Selecting a crystal by density from among crystals that contain tin

Target: a density of 4.06 g/cm³, within 0.10 g/cm³, among 15 crystals that contain tin. Candidates are calculated sequentially with PBE in the unnamed plane-wave code.

The table below gives the known mean atomic mass of every candidate.

| candidate | mean atomic mass (u) |
|---|---|
| Y4Sn3N4 (P-43m) | 69.8 |
| SnTe3 (Immm) | 125.4 |
| Si2Sn3 (P6_3/mmc) | 82.5 |
| GeSn3O4 (Cm) | 61.6 |
| SiSn4 (R-3m) | 100.6 |
| NbFe3Sn (Pm-3m) | 75.8 |
| Sn3As (Cu3Au type) | 107.8 |
| SnO2 (P6/mmm) | 50.2 |
| RbSn2 (cubic Laves) | 107.6 |
| K4Sn (Im-3m) | 55.0 |
| Zn2Sn5N (I4/mmm) | 92.3 |
| Sn2TeO (P6/mmm) | 95.3 |
| SnTe2 (rutile) | 124.6 |
| IrSn3 (P6_3/mmc) | 137.1 |
| La2SnO5 (Cmcm) | 59.6 |

Among crystals that contain tin, a higher mean atomic mass has mostly gone with a higher density in earlier results. The search uses this to decide which candidate to try.

The search starts with SnTe2. Its density comes out at 5.63 g/cm³. As the value exceeds the target, a crystal with a lower mean atomic mass is chosen next. This is SiSn4, at 100.6 u, and the result is 4.89 g/cm³. Drawing a straight line through the two most recent results points to a mean atomic mass near 73.7 u. We therefore try NbFe3Sn (75.8 u) and obtain 6.23 g/cm³. This goes against expectation: NbFe3Sn brings the value further from the target, so factors other than the mean atomic mass play a part. The search proceeds. As the value exceeds the target, a crystal with a lower mean atomic mass is chosen next. This is SnO2, at 50.2 u, and the result is 4.10 g/cm³. As this falls within the tolerance, the search ends with this crystal after four runs.